Among 11 crystals that contain gallium, the aim is to find one whose longitudinal speed of sound equals 7.42 km/s to within 0.20 km/s. Candidates are calculated one after another with PET-MAD-S 1.6 in UPET.

The table below lists the mean nearest-neighbour distance of every candidate, taken from earlier calculations.

| candidate | structure | mean nearest-neighbour distance (Å) |
|---|---|---|
| AlGa2InSb4 | Ima2 | 2.692 |
| Sc4AlGa2BN8 | P1 | 1.870 |
| Ga6Bi5Sb | Cm | 2.724 |
| Ga4Te2Se3S | Cm | 2.416 |
| AlGa2Cd3Sb3Te3 | Cm | 2.709 |
| Ga2B3N5 | Cm | 1.636 |
| Al2GaSbAs2 | P3m1 | 2.493 |
| Ga4Te2SeS3 | Cm | 2.371 |
| GaInSe3 | P6_3/mmc | 2.603 |
| Ga5As2P3 | R3m | 2.381 |
| AlGaB2As4 | P-42m | 2.221 |

Among crystals that contain gallium, a larger mean nearest-neighbour distance mostly goes with a smaller value of longitudinal speed of sound, according to earlier results. The search makes use of this.

For AlGa2InSb4, the first candidate, the calculation gives 3.90 km/s. Because the result is too low, AlGaB2As4 is calculated next. Its mean nearest-neighbour distance of 2.221 Å is smaller, and it yields 6.11 km/s. The last two results, joined by a straight line, point to a mean nearest-neighbour distance of about 1.942 Å. Sc4AlGa2BN8, with 1.870 Å, is the closest remaining candidate and gives 7.32 km/s. This is the crystal that was looked for, and the search ends.